To identify which of 13 crystals that contain oxygen has a density of 5.775 g/cm³ within 0.100 g/cm³, we compute the density of individual candidates sequentially with rigid-ion Morse in LAMMPS.

For every candidate, the mean atomic mass is available beforehand and is summarized in the table.

| candidate | mean atomic mass (u) |
|---|---|
| MgZnO2 (P-4m2) | 30.42 |
| Li2TiCoO4 (C2/m) | 23.08 |
| Mg5Zn3O8 (I4/mmm) | 27.85 |
| ZrSi2Ge4SnO16 (Cm) | 33.86 |
| Mg2TiO4 (P-3m1) | 22.92 |
| Ba6SiGeO10 (I-42m) | 60.26 |
| CaSnO3 (R3m) | 41.36 |
| SiO2 (Pccn) | 20.03 |
| BaAl2SnO6 (Imm2) | 40.60 |
| ZrMn2GeO6 (R3) | 36.97 |
| Zn2GeO4 (spinel) | 38.20 |
| BaCaZr2O6 (Fm-3m) | 45.59 |
| TiSi2GeO8 (P3m1) | 25.39 |

Earlier results for crystals that contain oxygen show that those with a higher mean atomic mass mostly also have a higher density. This tendency guides the choice of candidates. The initial candidate, Mg2TiO4, returns a density of 3.228 g/cm³. The value lies below the target. The next candidate, BaCaZr2O6, has a higher mean atomic mass of 45.59 u and gives 5.250 g/cm³. This result is too low, so a crystal with a higher mean atomic mass is chosen next: Ba6SiGeO10, with a mean atomic mass of 60.26 u. It gives 5.777 g/cm³. This crystal is therefore the one sought, and the search ends after three runs.